The aim here is to find, among 14 crystals that contain copper, one with a mean nearest-neighbour distance of 2.5820 Å to within 0.0300 Å. Each candidate gets its own r2SCAN calculation in the unnamed code, one after the other. Here is the mean atomic mass of each candidate, which we already know:

| candidate | structure | mean atomic mass (u) |
|---|---|---|
| CuPd3Sn4 | P-3m1 | 107.2 |
| CuScO2 | P6_3/mmc | 35.1 |
| AlCu | Pmmn | 45.3 |
| AlCu6Rh | P-6m2 | 63.9 |
| Cu2Sn3 | P6_3/mmc | 96.6 |
| NbCu3Se3S | R3m | 69.1 |
| ScCuTe2 | I-42d | 90.9 |
| Ta2Al5Cu | P4/mmm | 70.0 |
| TiCu | P3m1 | 55.7 |
| CuAg4AuSn6 | R-3 | 117.0 |
| In2CuAg4Au | Pmm2 | 115.2 |
| In4Ni3Cu2Ag2Pd5 | Cm | 94.4 |
| Ba2YCu3O6 | P4/mmm | 54.2 |
| Cu2GeS3 | Imm2 | 49.3 |

Among crystals that contain copper, a higher mean atomic mass has mostly gone with a larger mean nearest-neighbour distance in earlier results, so that is our guide here. The first candidate is Ta2Al5Cu, and it gives 2.6899 Å. Too high. Going to a lower mean atomic mass, we tried TiCu (55.7 u) and got 2.5952 Å. That matches the target of 2.5820 Å, so this crystal is our answer and the search is done.